A hunt through crystals that contain indium for a target minimum optical phonon frequency

Here the goal is a minimum optical phonon frequency of 42.8 cm⁻¹, to within 1.0 cm⁻¹, and the candidates are 8 crystals that contain indium. Using PBEsol+D3(BJ) in GPAW 26.7.0, we calculate them one at a time.

Earlier calculations already give the mean nearest-neighbour distance of each candidate, as listed below.

```
candidate,structure,mean nearest-neighbour distance (Å)
InN,wurtzite,2.1397
GaInP2,P3m1,2.3985
Al2InBP4,P3m1,2.2339
In2AsP,P-4m2,2.5485
AlInSbP,Pmm2,2.4941
GaIn3N4,P-43m,2.0440
InAlSb2,P-4m2,2.6799
AlInAsP,R3m,2.4479
```

Among crystals that contain indium, a larger mean nearest-neighbour distance has mostly gone together with a lower minimum optical phonon frequency in earlier results. That helps decide which candidate to try.

First up is AlInAsP, and its minimum optical phonon frequency is 57.3 cm⁻¹.

The result is above the target, so we turn to a crystal with a larger mean nearest-neighbour distance, namely In2AsP (2.5485 Å), which gives 52.5 cm⁻¹.

The value lies above the target. A crystal with a larger mean nearest-neighbour distance should help, so InAlSb2 (2.6799 Å) is next, giving 42.6 cm⁻¹.

This is the crystal we were looking for.